Search among crystals of space group Immm that contain oxygen for a crystal with the wanted volume per atom

Runs with r2SCAN in VASP are made on 11 crystals of space group Immm that contain oxygen, one candidate at a time, to find one with a volume per atom of 13.02 Å³ to within 0.30 Å³. Below, for each candidate, is its mean atomic mass, which is known beforehand.

```
candidate	mean atomic mass (u)
TiTa2NbO8	52.56
Mo3PbO8	51.92
Si2GeSnO8	31.29
Ba2CuO3	64.37
HfSi3O8	32.56
Lu2TaNbO8	62.65
Sr3Cu2O5	46.99
Ba2PdO3	71.51
Ca2CuO3	31.95
CuBiO2	76.13
Ca2PdO3	39.10
```

The choice is steered by earlier results for crystals of space group Immm that contain oxygen, in which mean atomic mass and volume per atom mostly rise together, a higher mean atomic mass going with a larger volume per atom.

The first candidate is Si2GeSnO8, and its volume per atom comes out as 9.23 Å³. Since that is too low, Mo3PbO8 is run next for its higher mean atomic mass (51.92 u). It gives 12.55 Å³. A straight line through the last two results puts the target at a mean atomic mass of about 54.84 u. Of those left, TiTa2NbO8 (52.56 u) is nearest, and it gives 11.51 Å³. With TiTa2NbO8 the value moved away from the target rather than towards it, which shows that mean atomic mass is not the whole story. The search continues. Since that is too low, Lu2TaNbO8 is run next for its higher mean atomic mass (62.65 u). It gives 12.85 Å³. That is the one. Four runs in all.